For ZnCdSeS (R3m), the band gap should come to 2.24 eV, within 0.04 eV. Calculations with PBEsol in the unnamed code determine the thickness of a film with (11-20) faces needed. Calculations are available only at the following settings: 4, 6, 8 and 10 Å.

The first run, at 10 Å, gives 1.54 eV. Starting at an extreme setting gave a value below the target. The remaining candidates therefore all lie on one side, and 8 Å is tried next. The result is 1.71 eV. Moving further in the same direction, to 6 Å, gives 1.83 eV. The direction was right, the step too small. A run at 4 Å, further on, gives 2.25 eV. This lies within the tolerance of the target, so the search ends after four runs.